Goal: find which of 11 crystals that contain scandium has a band gap of 1.790 eV, within 0.200 eV. The band gap is calculated for one candidate at a time with WC in SIESTA 5.4.2. Earlier calculations give the formation energy of every candidate:

| candidate | structure | formation energy (eV/atom) |
|---|---|---|
| ScAlN2 | R-3m | -1.881 |
| NaLiSc2O4 | C2/m | -3.089 |
| KScRu2O6 | I-42m | -1.742 |
| ScTaO4 | Cmmm | -3.394 |
| Lu2ScAlO6 | R3 | -3.577 |
| ScAlGaInS6 | R3 | -1.100 |
| YSc2N3 | P-3m1 | -2.218 |
| Sc2FeRuO6 | R3 | -2.483 |
| ScAlGa2O6 | C2/m | -2.545 |
| YScO3 | P3m1 | -3.678 |
| ScGa2InSe6 | R3 | -0.765 |

In crystals that contain scandium, formation energy is a useful guide, since earlier results mostly pair a higher formation energy with a smaller band gap. Starting with NaLiSc2O4: 4.010 eV. The value lies above the target. A higher formation energy is called for, and ScAlN2, at -1.881 eV/atom, gives 0.711 eV. The last two results give a linear estimate of about -2.276 eV/atom for the formation energy. Among the remaining crystals YSc2N3 is closest, at -2.218 eV/atom. It gives 0.000 eV. YSc2N3 breaks the rule of thumb: its result lies further from the target. The formation energy does not settle everything, and the search continues. Since the value is too low, ScAlGa2O6 is tried next for its lower formation energy of -2.545 eV/atom. It gives 1.656 eV. Found after four runs: this crystal is within the tolerance of the target value.